Selecting a crystal with a set band gap from crystals that contain sulfur

Which of 8 crystals that contain sulfur has a band gap of 3.98 eV, within 0.06 eV? Candidates are calculated one at a time with TASK in GPAW 26.7.0. All calculations use structures relaxed earlier with HSE06+D3. The mean atomic mass is available for all candidates beforehand:

| candidate | mean atomic mass (u) |
|---|---|
| ZrSeS (P2/m) | 67 |
| SnS2 (CdI2 type) | 61 |
| GaS (R-3m) | 51 |
| MoS2 (P6_3/mmc) | 53 |
| WS2 (R3m) | 83 |
| ZrS3 (P2_1/m) | 47 |
| ZrS2 (CdI2 type) | 52 |
| CS2 (rutile) | 25 |

Within crystals that contain sulfur, candidates with a higher mean atomic mass have mostly shown a smaller band gap in earlier results, which directs the selection.

Run 1: ZrSeS, giving 1.19 eV. To raise the result, CS2 is tried, with a lower mean atomic mass of 25 u. It gives 3.96 eV. This crystal is the one sought, and the search ends.